An ionisation energy of 4.53 eV, within 0.09 eV, is the target for a search among 11 films that contain silicon. Each candidate is calculated in turn with PBEsol in CP2K 2026.2. The geometries used here were obtained from an earlier relaxation with r2SCAN. Values of band gap from earlier calculations are available for all candidates. They are given below.

```
candidate,crystal structure,film,band gap (eV)
Si5Sn(11-20),P3m1,"8.0 Å, H-capped",1.158
Si3Sn(11-20),P3m1,"8.0 Å, H-capped",1.540
Sr2HfSiO6(110),Fm-3m,8.2 Å,1.276
SiSn(0001),P-6m2,"7.0 Å, H-capped",0.473
NbSi3C4(11-20),R3m,6.3 Å,0.255
Li2SiO3(110),Cmc2_1,9.3 Å,4.290
HfSiC2(11-20),R3m,8.3 Å,0.736
Ge2SiN4(010),P2_1/m,7.6 Å,0.950
SiGeO4(001),P-42_1m,11.2 Å,0.975
HfSi2C3(110),Cmc2_1,5.0 Å,0.971
ZnSi2SnO6(001),C2/c,10.2 Å,2.823
```

Among films that contain silicon, a larger band gap has mostly gone with a higher ionisation energy in earlier results. The choice of candidate is guided by this.

The search starts with Si3Sn(11-20), which gives 4.75 eV.

With the result too high, Sr2HfSiO6(110) is calculated next, as its band gap of 1.276 eV is smaller. The value obtained is 5.31 eV.

Contrary to the rule of thumb, the value for Sr2HfSiO6(110) lies further from the target. The band gap is therefore not the only factor, and the search goes on. A smaller band gap is sought because the last value is too high. The candidate NbSi3C4(11-20) (0.255 eV) is taken and gives 4.56 eV.

The crystal sought is thereby found, and no further candidates are examined.